Crystals of space group P4_12_12: search by minimum direct gap

This search goes through 11 crystals of space group P4_12_12 until one reaches a minimum direct gap of 3.725 eV within 0.100 eV. Calculations use PBEsol in VASP, one candidate at a time.

The table lists the volume per atom of each candidate, taken from earlier calculations.

```
candidate	volume per atom (Å³)
SnF2	17.382
LiAlO2	10.479
GeS2	22.985
SiO2	14.931
TiO2	24.198
PbF2	17.692
NaAlO2	12.591
LiScO2	12.791
SiS2	21.439
TeO2	14.423
ZnP4	17.740
```

Earlier results for crystals of space group P4_12_12 show that those with a larger volume per atom mostly have a smaller minimum direct gap. This guides the choice of the next candidate.

The first candidate is SiO2, with a minimum direct gap of 5.552 eV. That is too high, so a crystal with a larger volume per atom comes next: SiS2, with a volume per atom of 21.439 Å³. It gives 2.800 eV. A straight line through the two latest results suggests a volume per atom of about 19.252 Å³. The next run is for ZnP4, at 17.740 Å³, and gives 0.815 eV. The result for ZnP4 moved away from the target, against the rule of thumb, so the volume per atom is not all that counts. Since the value is too low, we choose SnF2, whose volume per atom is smaller at 17.382 Å³. The result is 3.660 eV. This crystal meets the target of 3.725 eV within tolerance, so the search stops.